This section shows how to search a set of 9 crystals that contain boron for a band gap of 3.29 eV, within 0.10 eV. The band gap of each candidate is calculated in turn with revPBE+D3(BJ) in Quantum ESPRESSO. These calculations start from crystal structures that had been relaxed with PBE+D3(BJ). We already know the mean atomic mass of all candidates. It is listed below.

```
candidate  structure  mean atomic mass (u)
AlBN2           Amm2                 16.45
B2PN            Pmm2                 16.65
AlB5Sb6        P-6m2                 67.63
Ga2B4AsN5       P3m1                 27.30
AlBAs2          Amm2                 46.91
AlB5N6         P-6m2                 13.76
BPO4            I222                 17.63
InB3SbN3        Pmm2                 38.88
B4PN3          P-6m2                 14.53
```

To choose among the candidates, we can draw on earlier results for crystals that contain boron. In these, crystals with a higher mean atomic mass mostly have a smaller band gap.

1. The first candidate is B4PN3, with a calculated band gap of 0.32 eV.
2. The result falls short of the target. Following the rule of thumb, we move to a lower mean atomic mass and calculate AlB5N6, whose mean atomic mass is 13.76 u. The result is 3.34 eV.

Its value matches the target of 3.29 eV within the tolerance, so this crystal is the one we sought.